# Dependence of the film height of NiTe (single layer) on biaxial strain in its plane

At which biaxial strain in its plane does the film height of NiTe (single layer) equal 3.47 Å, within 0.01 Å? The question is answered by PBE calculations in GPAW. Runs are restricted to the settings 0, +1.2, +2.4 and +3.6 %.

The search begins at 0 %, where the result is 3.64 Å. At the limit of the range the value obtained was higher than required. The search therefore moves inward to +1.2 %, for which the calculation gives 3.58 Å. A straight line through the last two runs reaches the target at about +3.4 %. The nearest available setting, +3.6 %, gives 3.47 Å. This satisfies the tolerance. In total the search comprised three runs.